We look for the strain along [001] under uniaxial stress that brings the minimum direct gap of Si3Sn3N8 (Pm) to 1.470 eV, allowing a deviation of 0.007 eV. Each run uses PBEsol in VASP. The available settings are -1.6, -0.8, 0, +0.8 and +1.6 %, and no other values can be run.

Starting at 0 %, we obtain 1.434 eV. This is too low, and a single run does not show which way to go, so a second run is made at +1.6 %. It gives 1.351 eV. From a straight line through the two latest points, the target should be near -0.69 %. At -0.8 %, the nearest possible setting, we get 1.465 eV. At -0.8 %, the value is 1.465 eV, which meets the target of 1.470 eV. The search took three runs.